I looked for a crystal among 12 crystals that contain magnesium with a minimum direct gap of 6.21 eV, within 0.20 eV, calculating the minimum direct gap for one candidate at a time with HSEsol in VASP. All calculations used structures that had previously been relaxed with PBE. Each candidate's mean atomic mass is known in advance, as shown in the table below.

| candidate | mean atomic mass (u) |
|---|---|
| MgCd3S4 (Amm2) | 61 |
| MgGeN2 (R3m) | 31 |
| MgCuP (Pnma) | 40 |
| MgTe (NiAs type) | 76 |
| Mg2Cd2TeS3 (P3m1) | 62 |
| Mg4HfN4 (P-43m) | 37 |
| Mg2SeS (P3m1) | 40 |
| MgSc6HfO12 (C2) | 33 |
| Mg3ZnO4 (Pm-3m) | 25 |
| MgZn5Cd2Te8 (P3m1) | 100 |
| MgTiO3 (R-3) | 24 |
| MgO (rock salt) | 20 |

Earlier results for crystals that contain magnesium show that those with a higher mean atomic mass mostly have a smaller minimum direct gap. I used this to guide the choice of the next candidate.

1. For the first candidate, Mg3ZnO4, the calculation gives 4.85 eV.
2. Since the result falls short of the target, the next candidate has a lower mean atomic mass. I took MgO (20 u) and obtained 6.07 eV.

This crystal is therefore the one I was looking for.